The target is a maximum zone-centre phonon frequency without LO shift of 517 cm⁻¹, within 20 cm⁻¹, among 8 crystals of space group Pmm2. The maximum zone-centre phonon frequency without LO shift is obtained for one candidate at a time from MACE-MPA-0 calculations in MACE 0.3.16. The table below gives, for each candidate, the mean nearest-neighbour distance from earlier calculations.

| candidate | mean nearest-neighbour distance (Å) |
|---|---|
| Zn5Pt3 | 2.63 |
| Ta2WMoC4 | 2.22 |
| Zr3Co2Ni2Si5 | 2.43 |
| SrCaHf2O6 | 2.13 |
| Ta3Nb3Sn2 | 2.73 |
| AlNiCuRh | 2.52 |
| Ba2ScTaO6 | 2.18 |
| In2Ag4SnSb | 2.95 |

For crystals of space group Pmm2, earlier results indicate that the maximum zone-centre phonon frequency without LO shift is mostly lower where the mean nearest-neighbour distance is larger. The choice of the next candidate follows this.

1. The first candidate is In2Ag4SnSb, whose maximum zone-centre phonon frequency without LO shift comes out as 134 cm⁻¹.
2. Since the value is too low, a candidate with a smaller mean nearest-neighbour distance follows, namely AlNiCuRh with 2.52 Å. The calculation gives 294 cm⁻¹.
3. With the value too low, Ta2WMoC4 is chosen next for its smaller mean nearest-neighbour distance of 2.22 Å. Its result is 589 cm⁻¹.
4. The result lies above the target. Moving to a larger mean nearest-neighbour distance, the next candidate is Zr3Co2Ni2Si5, at 2.43 Å, and it gives 326 cm⁻¹.

After four runs, no crystal satisfying the criterion has been found. The results obtained and the rule that directed the search indicate a mean nearest-neighbour distance in the range from 2.22 Å to 2.43 Å for the wanted crystal. No candidate that has not yet been tried lies in this range. The nearest value recorded is 589 cm⁻¹, for Ta2WMoC4.